I wanted to find the share of Ge replaced by Si at which the lattice parameter a of MgGeN2 (P3m1) reaches 3.170 Å, within 0.008 Å, using PBE calculations in SIESTA 5.4.2. In this setup, runs are possible only at 0, 33.3, 66.7 and 100 %.

The first run, at 100 %, gave 3.120 Å.

I started at the end of the available range and got a value that was too low. That leaves only the settings on one side, and I continued with 66.7 %, which gave 3.169 Å.

The result lies within the tolerance of the target, so no further runs are needed.